**Which of the crystals of space group P3m1 has the wanted maximum zone-centre phonon frequency without LO shift**

The question is which of 15 crystals of space group P3m1 has a maximum zone-centre phonon frequency without LO shift of 685.79 cm⁻¹, within 20.00 cm⁻¹. The maximum zone-centre phonon frequency without LO shift is calculated with SevenNet-0 in SevenNet 0.13.0, one candidate at a time.

Earlier calculations give the volume per atom of each candidate, as listed in the table below.

| candidate | volume per atom (Å³) |
|---|---|
| MgZn2CdS4 | 22.379 |
| Be3HgS4 | 17.001 |
| In2NiAgPd | 18.517 |
| Al2GaNi2 | 13.857 |
| La3AlO6 | 14.818 |
| In6AsP5 | 26.824 |
| TaNbN | 13.743 |
| Al2GaBBi4 | 29.944 |
| NbVCN | 10.424 |
| Cd5HgSe2S4 | 27.638 |
| AlGaIn2Sb4 | 33.270 |
| TiNb2Co8W | 12.471 |
| NbSi5C6 | 11.079 |
| AlGa2SbAs2 | 25.538 |
| HfSi5Ge2C4 | 14.242 |

Among crystals of space group P3m1, a larger volume per atom has generally gone together with a lower maximum zone-centre phonon frequency without LO shift in earlier results, which helps to decide which candidate to try.

1. The first candidate is NbSi5C6, with a calculated maximum zone-centre phonon frequency without LO shift of 842.69 cm⁻¹.
2. To bring the result down, a crystal with a larger volume per atom is needed, and La3AlO6, with a volume per atom of 14.818 Å³, gives 690.34 cm⁻¹.

This meets the target of 685.79 cm⁻¹ within the tolerance, so this crystal is the match, after two runs.